**Thickness of a film with (010) faces and the electron affinity of LaInCu2O4 (C2/m)**

Calculations with r2SCAN in the unnamed code are used to find the thickness of a film with (010) faces at which LaInCu2O4 (C2/m) attains an electron affinity of 2.49 eV, to within 0.03 eV. Calculations are available only at the settings 3.6, 5.5, 7.3 and 9.1 Å.

The opening run is made at 3.6 Å and gives 2.91 eV. The value from the first run, made at the end of the available range, is too high. The search accordingly moves to the settings that remain on one side, beginning with 7.3 Å, which gives 2.49 eV. This satisfies the tolerance, which concludes the search.